Progress on finding the share of W replaced by Nb that gives WSeS (single layer) the wanted density of states near the Fermi level

The question for this part of the work was at what share of W replaced by Nb the density of states near the Fermi level of WSeS (single layer) comes to 0.47 states/eV per atom, within 0.03 states/eV per atom. We answered it with GFN1-xTB calculations in tblite. Only the settings 25, 50, 75 and 100 % were available for runs, and no values between them have been computed.

The first run, at 50 %, gave 0.57 states/eV per atom. Since the value was above the target and one run alone gave no indication of direction, we tried 25 % next and obtained 0.40 states/eV per atom. The search ended without a setting that meets the tolerance. The target of 0.47 states/eV per atom lies between the results for the neighbouring settings 25 % and 50 %, but neither comes close enough, and the nearer of the two is 25 % with 0.40 states/eV per atom. A straight line between the two results reaches the target at about 35 %.